# Finding the pressure that gives AlAgO2 (P6_3/mmc) the wanted lattice parameter a

Task: find the pressure at which the lattice parameter a of AlAgO2 (P6_3/mmc) reaches 2.868 Å, within 0.002 Å. We answer this with PBEsol calculations in VASP. The available settings are 0, 2, 4 and 8 GPa. No other values can be used.

At 0 GPa, the first run gives 2.882 Å. The current value is too high. Because pressure usually shortens the lattice parameters, the next setting is 4 GPa. This run gives 2.857 Å. A straight line through the last two runs reaches the target at about 2.2 GPa. The nearest available setting is 2 GPa. It gives 2.869 Å. This is close enough to 2.868 Å. We stop after three runs.